Finding a crystal with a set effective electron mass among crystals of space group Pm

To find the crystal among 9 crystals of space group Pm whose effective electron mass is 0.21 mₑ, within 0.02 mₑ, the candidates were calculated one by one with VASP at the mBJ level. The geometries were not relaxed as part of these calculations, but had been relaxed beforehand with r2SCAN.

From earlier calculations, the band gap is available for every candidate, as shown in the following table.

| candidate | band gap (eV) |
|---|---|
| La2Lu2N3F3 | 2.6 |
| Zn3CdTe2Se2 | 1.8 |
| Al3Ga3In2N8 | 2.0 |
| Al6Sb3As2P | 1.3 |
| Sc4AlIn3N8 | 2.1 |
| Mg2Zn5CdO8 | 2.5 |
| Mg4Ga2Ag2Se7S | 2.8 |
| ScAl3Ga4N8 | 3.8 |
| Cd4TeSeS2 | 1.5 |

Since earlier results for crystals of space group Pm show that a larger band gap generally comes with a larger effective electron mass, this was used as a guide in the search.

Starting with Sc4AlIn3N8, the effective electron mass comes out as 0.61 mₑ. The result is too high, which points to a smaller band gap. The next candidate is therefore Cd4TeSeS2, with a band gap of 1.5 eV, and it gives 0.21 mₑ. That is within the tolerance, which identifies this crystal as the one being searched for.